# Choosing from crystals with the rock-salt structure on the basis of lattice parameter a

This entry seeks a crystal with a lattice parameter a of 5.96 Å, within 0.09 Å, among 12 crystals with the rock-salt structure. Each candidate is calculated in turn with MS2, using GPAW 26.7.0.

The candidates and their known mean atomic masses are listed here.

| candidate | mean atomic mass (u) |
|---|---|
| NiO | 37 |
| PbS | 120 |
| LaSb | 130 |
| ZnO | 41 |
| LaN | 76 |
| VN | 32 |
| KI | 83 |
| SnAs | 97 |
| PbTe | 167 |
| CeO | 78 |
| AgCl | 72 |
| TaC | 96 |

The choice is guided by earlier results for crystals with the rock-salt structure, in which a higher mean atomic mass is mostly accompanied by a larger lattice parameter a.

1. SnAs is taken first. Its lattice parameter a is 5.70 Å.
2. The value lies below the target, so PbS, whose mean atomic mass of 120 u is higher, is calculated next, giving 5.94 Å.

The result falls within the tolerance of the target, so this is the crystal being sought.